This section searches 8 crystals that contain silicon for one with a band gap of 4.5 eV within 0.2 eV. Each candidate's band gap is calculated in turn with HSE06+D3(BJ)-ATM, using the unnamed plane-wave code. Prior to these calculations, all structures had been relaxed using PBE.

The candidates, with their previously known mean atomic masses, are these:

\begin{tabular}{lrr}
\hline
candidate & structure & mean atomic mass (u) \\
\hline
SiO2 & C2 & 20 \\
Si3SnO8 & P2/m & 28 \\
Si2SnC & R3m & 47 \\
Si2GeSnO8 & Pm & 31 \\
SnSiO4 & P-42\_1m & 35 \\
Hf2Si2PBr & P4mm & 87 \\
LuNbSiGeO8 & I-4m2 & 41 \\
Hf2Si2PI & P4mm & 95 \\
\hline
\end{tabular}

Previous results show a tendency, within crystals that contain silicon, for a higher mean atomic mass to go with a smaller band gap. This informs the order in which candidates are examined. A first calculation, for Hf2Si2PBr, returns 0.0 eV. Since the result is below the target, LuNbSiGeO8 is chosen next for its lower mean atomic mass of 41 u. Its result is 4.4 eV. This meets the target of 4.5 eV to within tolerance, and the search among the crystals ends.